Which thickness of a film with (001) faces gives MoGe2 (Pnma) a work function of 4.128 eV, within 0.006 eV? To find out, we ran PBEsol calculations in Quantum ESPRESSO at several settings. The calculations are restricted to the following settings: 4.3, 8.5, 12.8 and 17.1 Å.

We begin at 8.5 Å, which yields 4.047 eV. Because the value lies below the target and the direction is not yet known, we add a run at 12.8 Å. It yields 4.023 eV.

The last step went the wrong way, so the next run is at 4.3 Å, on the other side. It gives 4.126 eV. This is within the tolerance, and the search ends with three runs in total.